# Finding the biaxial strain in the (001) plane at which AlNiCuMo (Pmmm) has a given in-plane stress

Find the biaxial strain in the (001) plane for which the in-plane stress of AlNiCuMo (Pmmm) equals −1.20 GPa, within 0.20 GPa. The calculations use PBEsol and run in VASP. A calculation is possible at -1, -0.5, +0.5 and +1 %, but at no other setting.

We start at +0.5 %. The result is 1.10 GPa. The value so far is too high. We know that more stretching needs more tensile stress. So the next setting is −1 %, on the side this points to. It gives −2.40 GPa.

Fit a straight line to the last two points. The target falls at about −0.49 %. So the next run is at −0.5 %. It gives −1.18 GPa. This value is close enough to the target of −1.20 GPa. The search stops here.